For In2TeSe (P4/mmm), the pressure giving a density of 7.3 g/cm³, with a tolerance of 0.1 g/cm³, was searched for. The calculations were carried out at the LDA level using CP2K 2026.2. The accessible settings are restricted to 0, 1.5, 3 and 6 GPa, and no runs are possible at any other value.

The first run, at 1.5 GPa, gave 7.5 g/cm³.

A value that is too high has been obtained up to this point. Since pressure raises the density, the setting 0 GPa is selected next, and the result is 7.3 g/cm³. The tolerance is met, and the search is concluded with two runs in total.